For Si4GeC5 (R3m), we look for the biaxial strain in the (0001) plane that brings the volume per atom to 11.212 Å³, allowing a tolerance of 0.040 Å³. Each run is a GFN1-xTB calculation in tblite 0.8.0. We are restricted here to a fixed set of settings, namely -1.5, 0, +1.5 and +3 %.

Our starting point is 0 %. There the result is 11.479 Å³.
The result is too high. Physics helps with the next choice here: stretching a crystal usually gives it more volume. Following this, we move to -1.5 %, which gives 11.202 Å³.
This is within the tolerance, so the search ends here.
An interpolation between the runs places 11.212 Å³ exactly at about -1.45 %.